Among 10 crystals that contain aluminium, the aim is one with a density of 5.2 g/cm³, within 0.2 g/cm³. Candidates are calculated one after another with PET-OMat-S in UPET 0.3.1.

Below is the mean atomic mass of each candidate, which is already known.

```
candidate    structure  mean atomic mass (u)
ZrHfAlCu         F-43m                    90
Al6SbP5           P3m1                    37
Al3Ga2InN6        P3m1                    35
LaAlBi2O6           R3                    68
TiAl4CoNi2          Pm                    42
Al2BP3           I-4m2                    26
TiMnAl2O6           R3                    25
Mn4Al5Co        P4/mmm                    41
Al3InAg4Te8         C2                   103
La3Al         P6_3/mmc                   111
```

For crystals that contain aluminium, earlier results show a higher density mostly in those with a higher mean atomic mass. The search follows this. I started with Al6SbP5. Its density comes out as 2.7 g/cm³. The result is below the target, so I took ZrHfAlCu, with a higher mean atomic mass of 90 u. It gives 8.1 g/cm³. The linear estimate from the last two results is a mean atomic mass of about 62 u. The closest remaining candidate is LaAlBi2O6, at 68 u, giving 7.6 g/cm³. That is too high, so the next candidate has a lower mean atomic mass: Mn4Al5Co, at 41 u. It gives 5.3 g/cm³. So this crystal is the one that was wanted, and no further candidates need to be checked.